### Tuning the volume per atom of CoNi2S4 (spinel) through the biaxial strain in the (001) plane

This part of the report searches for the biaxial strain in the (001) plane that gives CoNi2S4 (spinel) a volume per atom of 13.90 Å³, within 0.04 Å³, based on calculations with PBEsol in the unnamed plane-wave code. Only the settings -2.4, -1.2, 0, +1.2 and +2.4 % were available for the runs.

Starting at 0 %, the calculation returns 14.09 Å³. Physics gives a clear hint here: stretching a crystal usually gives it more volume. With the value too high, the next setting to try was −1.2 %, and it produced 13.88 Å³. This value is sufficiently close to the target, and so no further runs were needed.